The target was a minimum optical phonon frequency of 281.99 cm⁻¹, within 0.50 cm⁻¹, for Ti4CN3 (Pm-3m), to be reached by choosing the pressure. The calculations were done with PBEsol in the unnamed code. Runs were possible only at 0, 2.5, 5, 7.5 and 10 GPa.

The first run, at 0 GPa, gave 279.53 cm⁻¹.

Because the first run had already used an extreme setting and its value was too low, the search could only move in one direction. The next run used 5 GPa, which gave 284.62 cm⁻¹.

A straight line through the last two runs reached the target at about 2.4 GPa. The nearest available setting was 2.5 GPa, which gave 282.14 cm⁻¹.

That value was close enough to 281.99 cm⁻¹, and the search stopped there, having taken three runs.